We want the pressure at which Y2CdS4 (spinel) has a volume per atom of 24.476 Å³, within 0.030 Å³. To find it, runs are made with PBEsol in the unnamed plane-wave code. Runs are possible at 0, 0.5, 1 and 1.5 GPa and at no other settings.

Starting at 1 GPa, we obtain 24.291 Å³.
The value so far is too low. Since pressure lowers the volume per atom, the next setting to try is 0 GPa, which gives 24.637 Å³.
A linear estimate from the last two runs puts the target at roughly 0.47 GPa. We therefore run at 0.5 GPa, the closest available setting, and obtain 24.461 Å³.
The result falls within the tolerance, so no further runs are needed. In all, three runs were made.